## Searching crystals that contain molybdenum for a given mean nearest-neighbour distance

Problem: which of the 13 crystals that contain molybdenum has a mean nearest-neighbour distance of 1.8947 Å, to within 0.0300 Å? The mean nearest-neighbour distance is calculated with PBE in SIESTA, one candidate at a time. For every candidate the mean atomic mass is known in advance:

```
candidate   structure  mean atomic mass (u)
Hf2VMoSi4        Pmmm                  77.0
TiCu2Mo         P-6m2                  67.7
HfMoO5             C2                  50.6
CaMoO4       I4_1/amd                  33.3
Al3Mo2         I4/mmm                  54.6
IrMo             Pmma                 144.1
NbMoN2          P-6m2                  54.2
PdRuMo2        P4/mmm                  99.8
ZrTi2MoSi4       C2/m                  49.4
Ti3Mo           Fm-3m                  59.9
NiMo          WC type                  77.3
W2MoSi5Ge          Cm                  75.2
Mo2GeSn          P3m1                  95.8
```

Earlier results suggest that, for crystals that contain molybdenum, a higher mean atomic mass usually comes with a larger mean nearest-neighbour distance, so we choose accordingly. Candidate 1 is Al3Mo2, with a mean nearest-neighbour distance of 2.6606 Å. Above target, so the next candidate has a lower mean atomic mass. This is CaMoO4, at 33.3 u, giving 1.8881 Å. That is close enough to the target, so this crystal is the answer.